To find at which pressure the change in volume per atom of InB3As2N2 (R3m) comes to −2.63 %, within 0.30 %, we ran calculations with r2SCAN in VASP. Calculations can be run only at the following settings: 4, 8, 12 and 16 GPa.

The search begins at 16 GPa. The result is −8.74 %. The starting setting sat at the edge of what is available, and the value it produced is too low. That leaves only settings on one side. Running 8 GPa next gives −4.87 %.

A linear estimate from the last two runs puts the target at about 3.4 GPa. We run the nearest available setting, 4 GPa, and get −2.59 %. That is within the accepted range of the target, so the search finishes here.